At which biaxial strain in the (001) plane does the strain normal to the plane of Ti2SiGe (Pmmm) reach 1.59 %, within 0.30 %? We answer this with PET-MAD-S 1.6 calculations in UPET 0.3.1. The calculations cover only the settings -3, -1.5, +1.5 and +3 %.

A first calculation at +3 % returns -3.78 %. The value so far is too low. Since a crystal that is stretched in a plane usually gets thinner across it, the next run moves to +1.5 %, which gives -1.74 %. A straight line through the last two runs reaches the target at about -0.9 %. The nearest available setting is -1.5 %, and it gives 1.63 %. Here the result reaches the target of 1.59 % within the tolerance, and the search ends.